**Matching a target shear modulus within a set of crystals of two elements**

In this example we have 11 crystals of two elements and want to find one whose shear modulus is 52.29 GPa, within 3.00 GPa. The shear modulus is calculated for one candidate at a time, using SevenNet-l3i5 in SevenNet 0.13.0.

Earlier calculations have already provided the volume per atom for every candidate, as shown in the table below.

| candidate | structure | volume per atom (Å³) |
|---|---|---|
| ZnTe | P6_422 | 26.65 |
| La2O3 | P-4m2 | 18.80 |
| GaN | wurtzite | 11.73 |
| MnFe6 | C2/m | 10.80 |
| GePb | zinc blende | 33.51 |
| Te3Se | Im-3m | 29.85 |
| GeSn | Pmma | 29.24 |
| Ta8C5 | R-3m | 13.30 |
| AlMo3 | Fm-3m | 15.50 |
| AuPt7 | Fm-3m | 15.96 |
| LuH2 | fluorite | 10.56 |

Earlier results for crystals of two elements show that those with a larger volume per atom mostly have a lower shear modulus, and we can use this to guide our choice.

We begin with MnFe6, whose shear modulus comes out as 95.47 GPa. Since the result is too high, the next candidate should have a larger volume per atom. La2O3, at 18.80 Å³, gives 36.96 GPa. Estimate by straight line: volume per atom ≈ 16.70 Å³. Next AuPt7 (15.96 Å³): 50.31 GPa. That is close enough to 52.29 GPa, which makes this crystal the one we wanted. We needed three runs to find it.